## Search over pressure for a target density in CdSnO2 (P4mm)

We asked at which pressure the density of CdSnO2 (P4mm) reaches 7.605 g/cm³, to within 0.050 g/cm³, and answered this with LDA calculations in SIESTA 5.4.2. Only the settings 0, 1.5, 3, 4.5 and 6 GPa are accessible in these calculations.

The search begins at 0 GPa, with a result of 6.786 g/cm³. Our value is too low. We know that pressure raises the density, so the next setting to try is 1.5 GPa, and it yields 7.094 g/cm³. Fitting a straight line to the last two points gives an estimate of about 4.0 GPa. The next run is at the nearest available setting, 4.5 GPa, and gives 7.593 g/cm³. This is within the tolerance of the target, and the search ends here.